### Search over thickness of a film with (110) faces for a specified band gap of KCl (CsCl type)

Using LDA in VASP, runs on KCl (CsCl type) are made at several values of thickness of a film with (110) faces until the band gap comes to 4.13 eV, within 0.01 eV. The geometries were not relaxed in these calculations but taken from an earlier relaxation with r2SCAN. No settings other than 7.9, 10.6, 13.2 and 15.9 Å could be computed in this series.

The initial run at 15.9 Å returned 4.17 eV. Because the first run was made at the extreme setting and its result was too high, the search can proceed in one direction only. The run at 10.6 Å followed and gave 4.13 eV. The target is thus met within the tolerance, and the search concludes.